Which of 11 crystals that contain calcium has a transverse speed of sound of 2.61 km/s, within 0.08 km/s? The transverse speed of sound is calculated with MACE-MPA-0 in MACE, one candidate at a time.

The mean nearest-neighbour distance of the candidates, taken from earlier calculations, is listed below.

| candidate | structure | mean nearest-neighbour distance (Å) |
|---|---|---|
| CaZrSb2 | R-3m | 3.0028 |
| CaGe2 | R-3m | 2.7367 |
| SrCaZr2O6 | Fm-3m | 2.2624 |
| Ca2TiTaO6 | Fm-3m | 2.1385 |
| CaNi3C | Pm-3m | 2.1409 |
| SrCaCd2 | Heusler | 3.4412 |
| Ca3SnSe4 | Pmmm | 2.9831 |
| Ca2ZnCl2O2 | I4/mmm | 2.3495 |
| CaSO3 | Pnma | 1.7196 |
| CaMgCr4O8 | F-43m | 2.0316 |
| SrCaCd4Sb4 | C2/m | 2.9881 |

In earlier results for crystals that contain calcium, mean nearest-neighbour distance and transverse speed of sound mostly move in opposite directions, a larger mean nearest-neighbour distance coming with lower values of transverse speed of sound. The next candidate is chosen accordingly. Calculated first, SrCaCd4Sb4 gives 1.52 km/s. The value is too low, so SrCaZr2O6 is tried next for its smaller mean nearest-neighbour distance of 2.2624 Å. It gives 4.28 km/s. A linear estimate from the last two results points to a mean nearest-neighbour distance of about 2.7015 Å. The nearest remaining candidate is CaGe2, at 2.7367 Å, which gives 2.74 km/s. By a straight line through the last two points, the target lies at a mean nearest-neighbour distance near 2.7767 Å. The closest candidate left, Ca3SnSe4 at 2.9831 Å, yields 2.56 km/s. The search therefore ends here with the crystal sought.